Target: effective electron mass equal to 0.65 mₑ within 0.02 mₑ, among 8 crystals that contain aluminium. Method PBE, code CP2K, one candidate per run. Structures were not relaxed at this level but taken from a PBEsol relaxation.

Known minimum direct gaps from earlier calculations, per candidate:

```
candidate,minimum direct gap (eV)
LaTiAlSnO6 (F-43m),2.2
Na2LiAlH6 (Fm-3m),2.9
LaYAl2O6 (Fm-3m),3.1
Al2Ga3InP6 (P-4m2),1.5
YAl2Ga4InN8 (Pm),1.5
Al2In5As6P (Imm2),0.3
YSc3Al2N6 (Cm),2.6
ScAlCu2O4 (P312),2.2
```

In crystals that contain aluminium, the minimum direct gap and effective electron mass have mostly moved together in earlier results: a larger minimum direct gap, a larger effective electron mass. That is used to pick the next candidate. Starting with YAl2Ga4InN8, the effective electron mass comes out as 0.20 mₑ. That is below target. Next is YSc3Al2N6, with a larger minimum direct gap of 2.6 eV. Result: 0.66 mₑ. This crystal meets the target within the tolerance. Total: two runs.